Objective: a density of 8.00 g/cm³ ± 0.10 g/cm³ among 10 crystals that contain nitrogen. Method: LDA in SIESTA 5.4.2, one candidate per run. The known mean atomic mass of each candidate is listed below.

| candidate | structure | mean atomic mass (u) |
|---|---|---|
| Sc2AlN3 | P-3m1 | 26.49 |
| CuBiNCl | R3m | 80.50 |
| In2AsN | P-4m2 | 79.64 |
| VMoN2 | P-6m2 | 43.73 |
| InAlN2 | Pmc2_1 | 42.45 |
| Sc2GaN3 | Cmc2_1 | 33.61 |
| Ti3AlN | Pm-3m | 36.92 |
| TaNb2V3N6 | P31m | 50.30 |
| Sc2InN3 | P2_1/m | 41.13 |
| Zr2Ti4NbN7 | R-3m | 40.35 |

The choice of candidates follows a trend seen earlier for crystals that contain nitrogen. Where the mean atomic mass is higher, the density is mostly higher as well.

The search begins with In2AsN, for which the result is 6.32 g/cm³. Too low. Moving to a higher mean atomic mass, CuBiNCl (80.50 u) is calculated and yields 7.99 g/cm³. That matches the target of 8.00 g/cm³, so this crystal is the one sought. The search is complete after two runs.